At which biaxial strain in the (0001) plane does the density of HfTiCd2O6 (R3) reach 7.508 g/cm³, within 0.010 g/cm³? This is determined by calculations with PBEsol in Quantum ESPRESSO. No settings other than -1, 0, +1 and +2 % were considered in the calculations.

First, a run at 0 % is performed, giving 7.635 g/cm³.

The next run used +1 %, which gave 7.571 g/cm³. This setting was chosen on the side indicated by physics, since stretching a crystal usually lowers its density and the preceding value was too high.

A linear estimate through the last two results gives about +2.0 %. The closest available setting, +2 %, is used next and yields 7.506 g/cm³.

This value lies within the tolerance, so the search was concluded after three runs.